Among 12 films that contain carbon, which one has a surface energy of 0.518 J/m², within 0.070 J/m²? SevenNet-0 calculations in SevenNet are run for one candidate at a time.

Earlier calculations give the mean nearest-neighbour distance of each candidate:

```
candidate        crystal structure   film  mean nearest-neighbour distance (Å)
TiNbCN(11-20)                  R3m  7.6 Å                                2.070
Hf2TiCN2(11-20)               P3m1  4.7 Å                                2.135
ZrHf2C3(10-10)               P-3m1  8.5 Å                                2.228
Zr3CN2(001)                   Immm  9.9 Å                                2.231
Hf3C2N(010)                   Immm  9.1 Å                                2.250
LuC2(100)                   I4/mmm  3.5 Å                                1.671
Si2GeC(11-20)                 P3m1  5.2 Å                                2.017
Zr2CO(10-10)                  R-3m  4.7 Å                                2.134
Ti5CN4(010)                   Immm  4.3 Å                                1.992
TaVC2(110)                  P4/mmm  6.5 Å                                2.098
SiGeC(010)                    C2/m  5.1 Å                                1.776
TaAlSiC(11-20)                 R3m  4.5 Å                                2.177
```

For films that contain carbon, mean nearest-neighbour distance and surface energy mostly rise together: a larger mean nearest-neighbour distance, a higher surface energy. This guides which candidate comes next. Starting with Si2GeC(11-20) gives a surface energy of 0.882 J/m². Too high. Next is a crystal with a smaller mean nearest-neighbour distance, SiGeC(010) at 1.776 Å. Result: 0.548 J/m². This crystal meets the target. Done.